Maximum zone-centre phonon frequency without LO shift of SiO2 (P3_121) tuned by pressure

Task: find the pressure at which the maximum zone-centre phonon frequency without LO shift of SiO2 (P3_121) reached 1129.1 cm⁻¹, within 0.3 cm⁻¹. Calculations were run with LDA in VASP. Settings available for the runs: 0, 3, 6, 9 and 12 GPa. Nothing in between could be run.

Run 1 was made at 3 GPa and gave 1134.7 cm⁻¹. Since the value was too high and one run gave no direction, the next run was placed at 0 GPa. Result: 1144.7 cm⁻¹. From a straight line through the last two points, the target lay at about 4.7 GPa. At 6 GPa, the nearest available setting, the result was 1130.7 cm⁻¹. The change went toward the target but did not reach it. A run further on, at 9 GPa, gave 1128.9 cm⁻¹. This result was close enough to the target of 1129.1 cm⁻¹, within the tolerance, and the search was finished.